Goal for Si11Sn (Cm): find the strain along [001] under uniaxial stress at which its minimum direct gap reaches 0.469 eV, within 0.004 eV. We calculate this with LDA in CP2K. All geometries had been relaxed with PBE before this step. The available settings are limited to -2.25, -1.5, -0.75 and 0 %, and the answer must be sought among these.

Run 1 at -2.25 % gives 0.478 eV.

Since the first run already used an extreme setting and its value was too high, the search can only move one way. -1.5 % is next and gives 0.458 eV.

Between -2.25 % and -1.5 %, which sit next to each other among the available settings, the result passes through 0.469 eV, but neither run lands within the tolerance. We keep -2.25 % as the closest, at 0.478 eV. Drawing a straight line between the two gives about -1.91 % for the target.